We search 15 sheets that contain bromine for a minimum direct gap of 2.4 eV, within 0.1 eV, calculating one candidate at a time with PBE+D3(BJ) in VASP 6.6.1. We know the mean nearest-neighbour distance of every candidate from earlier calculations. The table shows them.

| candidate | form | mean nearest-neighbour distance (Å) |
|---|---|---|
| NbInP2Br2 | 2 layers | 2.5320 |
| AuBr | 3 layers | 2.4884 |
| LiCuBr2 | 4 layers | 2.4813 |
| ZrHf2TiBr4N4 | 2 layers | 2.2721 |
| TiBrN | single layer | 2.2007 |
| GaCuBr4 | 2 layers | 2.5428 |
| ScAgBr4 | single layer | 2.6803 |
| As4P3Br3 | 2 layers | 2.4984 |
| Ta2PdBr3N3 | single layer | 2.1406 |
| SbBr3 | 3 layers | 2.7589 |
| NbAlBr2N2 | single layer | 2.1904 |
| SrPbI2Br2 | 2 layers | 3.1176 |
| CdGeBr6 | single layer | 2.5529 |
| BiBr3 | 2 layers | 2.8883 |
| LiBiBr4 | 2 layers | 2.7844 |

If we look at earlier results for sheets that contain bromine, a larger mean nearest-neighbour distance mostly comes with a larger minimum direct gap. We choose the next candidate with that in mind.

Our first calculation, for ScAgBr4, gives a minimum direct gap of 1.3 eV. That is too low, so we pick a crystal with a larger mean nearest-neighbour distance: SrPbI2Br2, at 3.1176 Å, which gives 3.0 eV. A straight line through the last two results puts the target at a mean nearest-neighbour distance of about 2.9633 Å. Of the crystals left, BiBr3 comes nearest, at 2.8883 Å, and gives 2.8 eV. The result is above the target, so we go for a smaller mean nearest-neighbour distance. With SbBr3, at 2.7589 Å, we get 2.4 eV. So this is the crystal we are looking for, and we stop after four runs.